## A search among crystals of four elements for a prescribed formation energy

Among 12 crystals of four elements, a crystal is sought whose formation energy equals −0.982 eV/atom to within 0.040 eV/atom. Candidates are calculated one after the other with HSE06 in VASP. Earlier calculations provide the volume per atom for each candidate, as given in the following table.

```
candidate   structure  volume per atom (Å³)
BeHg2PbTe4        R3m                  34.4
KMg2GaS4        I-42m                  23.5
Ga2CdSnAs4      I-42m                  25.5
Li2AlGaTe4         Pc                  29.9
In2CuSbSe2      I-4m2                  28.1
Ca2MgPN        P4/mmm                  18.6
GaCd2AgS4       I-42m                  23.7
HgPbSeS          P3m1                  32.4
GaInAg2O4        P2/m                  13.4
Zn2AlPN4          I-4                  10.4
AlHgSbSe          R3m                  29.3
Li2HgSiSe4      I-42m                  24.0
```

Earlier results for crystals of four elements show that those with a larger volume per atom mostly have a higher formation energy. This guides the choice of candidates.

Starting with GaInAg2O4, the calculation gives a formation energy of −1.189 eV/atom.

This is too low, so a crystal with a larger volume per atom is taken next: Ca2MgPN, whose volume per atom is 18.6 Å³. It gives −0.987 eV/atom.

The result matches the target of −0.982 eV/atom, so this is the crystal that was looked for.